Screening films with (0001) faces by work function

Among 16 films with (0001) faces, I looked for one with a work function of 5.692 eV, within 0.100 eV, calculating one at a time with PBE in GPAW 26.7.0.

Here is the mean nearest-neighbour distance for each candidate, taken from earlier calculations:

| candidate | crystal structure | film | mean nearest-neighbour distance (Å) |
|---|---|---|---|
| LiZn3(0001) | P6_3/mmc | 8.7 Å | 2.72 |
| Re(0001) | P6_3/mmc | 11.2 Å | 2.69 |
| Mg2ScAu(0001) | – | 8 Å, Sc at the surface | 2.82 |
| Lu(0001) | – | 11 Å, Lu at the surface | 3.37 |
| CuS(0001) | P6_3/mmc | 22.0 Å | 2.22 |
| Ge3Cl(0001) | – | 10 Å, H-capped, Cl at the surface | 2.33 |
| Te(0001) | P3_221 | 15.9 Å | 2.85 |
| Sc(0001) | hcp | 10.3 Å | 3.15 |
| InAg2(0001) | – | 8 Å, Ag at the surface | 2.92 |
| In(0001) | – | 14 Å, In at the surface | 3.35 |
| Pb(0001) | hcp | 11.9 Å | 3.44 |
| Ge3F(0001) | – | 10 Å, H-capped, F at the surface | 2.12 |
| GeSnBr(0001) | – | 7 Å, H-capped, Br at the surface | 2.50 |
| Sn3N4(0001) | P6_3/m | 5.2 Å | 2.02 |
| Mg7Ag2Au3(0001) | – | 13 Å, Ag at the surface | 2.71 |
| Li3Ga2(0001) | R-3m | 13.8 Å | 2.65 |

For films with (0001) faces, previous results suggest that the mean nearest-neighbour distance and the work function mostly move in opposite directions. Candidates with a larger mean nearest-neighbour distance should therefore have a smaller work function, and I chose on that basis.

I started with Mg7Ag2Au3(0001), which gave 4.017 eV. That is too low, so the next candidate needed a smaller mean nearest-neighbour distance: Ge3F(0001), with 2.12 Å. It gave 7.016 eV. A linear estimate from the last two results gives a mean nearest-neighbour distance of about 2.38 Å. The nearest candidate still left was Ge3Cl(0001) (2.33 Å), which gave 5.857 eV. Since the result was too high, I moved to a crystal with a larger mean nearest-neighbour distance, GeSnBr(0001) (2.50 Å), and got 5.732 eV. This one fits, and the search ended after four runs.